At which strain along [11-20] under uniaxial stress does the density of LaYAl2O6 (R32) come to 5.955 g/cm³, within 0.006 g/cm³? We determine this with PBEsol in the unnamed plane-wave code. The available settings are 0, +1.2, +2.4 and +3.6 %, and no others.

At +2.4 %, the first run yields 5.912 g/cm³.

So far the result is too low, and stretching a crystal usually lowers its density. The search therefore continues with +1.2 % and obtains 5.952 g/cm³.

This meets the target: at +1.2 %, the result is 5.952 g/cm³, after two runs in total.